The question here is at which biaxial strain in the (10-10) plane the volume per atom of SiC (P6_3mc) reaches 10.50 Å³, within 0.02 Å³. We answer it with r2SCAN calculations in VASP. The calculations are restricted to the following settings: -1, -0.5, 0, +0.5 and +1 %.

A first calculation at 0 % gives a value of 10.32 Å³. Because stretching a crystal usually gives it more volume, a result that is too low tells us which side of the range to try next. We therefore choose +1 % and obtain 10.50 Å³. This is within the tolerance, and the search ends with two runs in total.